We ask at which pressure the density of Li2TaNbO6 (P4/m) reaches 6.054 g/cm³ within 0.030 g/cm³, and answer this with MACE-MPA-0 calculations in MACE. We compute this quantity only at 0, 5, 10 and 20 GPa.

We start at 10 GPa and obtain 5.783 g/cm³.

The value so far is too low. Since pressure raises the density, the next run uses 20 GPa, which gives 6.058 g/cm³. With this value inside the tolerance around the target of 6.054 g/cm³, the search concludes.